# Dependence of the longitudinal speed of sound of Ga4BiSb3 (Pmm2) on share of Ga replaced by Al

Calculations with PBEsol in VASP 6.6.1 are used to find the share of Ga replaced by Al at which Ga4BiSb3 (Pmm2) has a longitudinal speed of sound of 3.873 km/s, within 0.030 km/s. Runs are possible only at the following settings: 0, 25, 50, 75 and 100 %.

The initial calculation is performed at 75 % and yields 4.169 km/s. The value exceeds the target. Since the direction is not known from a single run, a second run is made at 25 %, giving 3.828 km/s. Since the target falls between the values at 25 % and 75 %, the next run is made at 50 %, between them. It gives 3.953 km/s. The search ends without a setting being found. The results for 25 % and 50 %, which are neighbours among the available settings, enclose 3.873 km/s, yet both lie outside the tolerance. 25 % comes closest, at 3.828 km/s. By linear interpolation, 3.873 km/s would be reached at about 34 %.